Using Quantum ESPRESSO with PBE+D3(BJ), candidates from 9 crystals that contain germanium are calculated one by one until the density matches 5.88 g/cm³ within 0.10 g/cm³. The mean atomic mass of each candidate is already known and is listed below:

| candidate | structure | mean atomic mass (u) |
|---|---|---|
| CaAl2Ge2 | P-3m1 | 48 |
| CdGeP2 | R3m | 62 |
| GeC | P6_3mc | 42 |
| GeSnF8 | C2/m | 34 |
| CdGeCl2O2 | Pmm2 | 48 |
| BeGeS3 | R3m | 36 |
| CdGeBr2O2 | Pmm2 | 63 |
| GeS2 | P4_2/nmc | 46 |
| CdGeI2O2 | Pmm2 | 78 |

In earlier results for crystals that contain germanium, crystals with a higher mean atomic mass mostly show a higher density. That is the rule used here to select candidates. As a first candidate, GeS2 gives 3.45 g/cm³. With the value below the target, CdGeI2O2 is chosen for its higher mean atomic mass of 78 u. It yields 5.93 g/cm³. This crystal matches the target of 5.88 g/cm³ within the tolerance, so it is the one we were looking for.